I looked for the biaxial strain in the (010) plane at which ZrHf2NbO8 (Pmm2) has a density of 8.57 g/cm³, allowing 0.03 g/cm³ either way, and used LDA in VASP for every run. The available settings are -2.4, -1.2, 0, +1.2 and +2.4 %. No runs are possible between or beyond these values.

My first run was at 0 %. It gave 8.84 g/cm³. The current value is too high. Stretching a crystal usually lowers its density, so I chose +1.2 % as the next setting. It gave 8.71 g/cm³. Drawing a straight line through the last two results, I expected the target near +2.5 %. The closest setting I could use was +2.4 %, which gave 8.58 g/cm³. Since this lies within the tolerance, no further runs were needed. The search took three runs in total.

For reference, here are all of these runs in the order they were carried out.

```
strain (%),density (g/cm³)
0,8.84
1.2,8.71
2.4,8.58
```